This search runs through 13 films with (11-20) faces, one calculation at a time, until one has an electron affinity of 3.82 eV, within 0.10 eV. All calculations use LDA in Quantum ESPRESSO. Here is the band gap for each candidate, as found in earlier calculations.

| candidate | crystal structure | film | band gap (eV) |
|---|---|---|---|
| AlGaO3(11-20) | R3c | 9.7 Å | 2.4 |
| InBP2(11-20) | R3m | 5.4 Å | 0.2 |
| Cd5Te4S(11-20) | R3m | 4.5 Å | 1.9 |
| Ga2In2As3P(11-20) | R3m | 8.2 Å | 1.1 |
| NaYF4(11-20) | R-3m | 5.7 Å | 5.9 |
| YSc2AlN4(11-20) | R3m | 4.7 Å | 1.2 |
| ScAlCu2O4(11-20) | P-3m1 | 4.5 Å | 1.4 |
| GaInN2(11-20) | P3m1 | 10.0 Å | 0.8 |
| LaYO3(11-20) | P-3m1 | 7.5 Å | 2.7 |
| Hg2TeSe(11-20) | P3m1 | 4.4 Å | 1.4 |
| AlGaInAs3(11-20) | P3m1 | 6.1 Å | 0.3 |
| MgZnSe2(11-20) | R3m | 6.1 Å | 2.2 |
| GaAlP2(11-20) | P3m1 | 11.5 Å | 1.4 |

Among films with (11-20) faces, a larger band gap has mostly gone together with a smaller electron affinity in earlier results, and the search makes use of this.

We start with AlGaInAs3(11-20). Its electron affinity is 5.04 eV. The result is above the target. Turning to a crystal with a larger band gap, we pick MgZnSe2(11-20) (2.2 eV) and get 3.76 eV. The target of 3.82 eV has now been reached closely enough, and this crystal ends the search after two runs.